## Screening of crystals of space group P4/mmm for a specified density of states near the Fermi level

Among 12 crystals of space group P4/mmm, the crystal with a density of states near the Fermi level of 0.498 states/eV per atom, within 0.030 states/eV per atom, was searched for by calculating candidates individually with LDA in PySCF. The structures were not relaxed in this step but had already been optimised with r2SCAN. For each candidate the mean atomic mass is already available, and the values are listed below.

```
candidate,mean atomic mass (u)
Sr2TiRuO6,42.02
BaSbPO2,64.41
Rh2WMo,121.40
Ru2WMo,120.48
Cd3SnTe2S2,96.91
NbAl3Mo4,69.71
NbAlRu2,80.51
Li5TiAs2N,27.38
Ta3Ru,160.98
Li5HfAs2N,41.89
Li5ZrAs2N,32.20
TaNb2AlW4,141.14
```

Earlier data for crystals of space group P4/mmm suggest that the mean atomic mass and the density of states near the Fermi level vary together: where the mean atomic mass is higher, the density of states near the Fermi level is mostly higher as well. The choice of candidates followed this pattern.

The first candidate, Sr2TiRuO6, gave a density of states near the Fermi level of 0.392 states/eV per atom. The result lies below the target. The next candidate, BaSbPO2, has a higher mean atomic mass (64.41 u) and gave 0.478 states/eV per atom. As the value lies within the tolerance, this is the crystal sought, found after two runs.